This search looks for the biaxial strain in the (100) plane that gives HfNbC2 (P4/mmm) an in-plane stress of 3.74 GPa, to within 0.90 GPa. Each run is a PET-MAD-S 1.6 calculation in UPET. The possible settings are -1.6, -0.8, +0.8 and +1.6 %. Values between them were not calculated.

The first run, at +1.6 %, gives 8.26 GPa.

So far the value was too high. The search moved to +0.8 % because more stretching needs more tensile stress. This run gave 4.28 GPa. The result lies within the tolerance. No further runs were needed.